We want a density of 7.49 g/cm³ for HfZn2SnO6 (R3), within 0.01 g/cm³. The setting to change is the biaxial strain in the (0001) plane. All runs are MACE-MPA-0 calculations in MACE. We can only run the calculation at -2, -1, 0 and +1 %. No other settings are available.

The first run, at 0 %, gives 7.30 g/cm³.

With the value too low, and knowing that stretching a crystal usually lowers its density, we choose -2 %. This run gives 7.50 g/cm³.

The value matches 7.49 g/cm³ within the tolerance, and no further run is needed.